We want to find the biaxial strain in the (001) plane at which the volume per atom of YScO3 (Pnma) reaches 13.044 Å³, within 0.040 Å³. We answer this with calculations using PBE in VASP. The runs are limited to 0, +1.5, +3 and +4.5 %.

We begin with a run at 0 %. It gives 12.514 Å³. The value so far is too low. We know that stretching a crystal usually gives it more volume. So the next run used +3 %. It gave 12.967 Å³.

The last change was in the right direction. It was not enough, so we go on to +4.5 %. This gives 13.185 Å³. +3 % and +4.5 % are neighbouring settings. Their results enclose the target of 13.044 Å³. Still, both miss the tolerance. The nearer result is for +3 %, at 12.967 Å³. A straight line between them meets the target at about +3.5 %.